Which of the 12 crystals that contain aluminium has a minimum direct gap of 0.45 eV? A result within 0.10 eV is accepted, and the minimum direct gap is obtained for each candidate separately from LDA calculations in PySCF. All structures used here had been relaxed beforehand, with PBEsol.

The search is guided by the mean atomic mass, which is known for each candidate and given in the table below.

| candidate | structure | mean atomic mass (u) |
|---|---|---|
| Al2SbAs | R3m | 63 |
| AlGa2P3 | P3m1 | 43 |
| Al2Ga2AsP3 | Amm2 | 45 |
| Al5Sb4As | I-4 | 70 |
| Ga3AlN4 | P-43m | 37 |
| AlGa2Sb3 | P6_3mc | 89 |
| Y3AlN4 | P-43m | 44 |
| AlIn4P5 | R3m | 64 |
| ScAlGa2O6 | R3 | 31 |
| Al3GaSb2As2 | P-4m2 | 68 |
| AlSb | wurtzite | 74 |
| Al2O3 | R-3c | 20 |

For crystals that contain aluminium, earlier results indicate that the minimum direct gap is mostly smaller where the mean atomic mass is higher. This trend is used in choosing the next candidate.

For Al2Ga2AsP3, taken first, the minimum direct gap comes out as 1.26 eV. As the result is too high, Al2SbAs is taken next, its mean atomic mass of 63 u being higher. The calculation gives 0.40 eV. Since the target of 0.45 eV is met within the tolerance, this crystal is taken as the answer.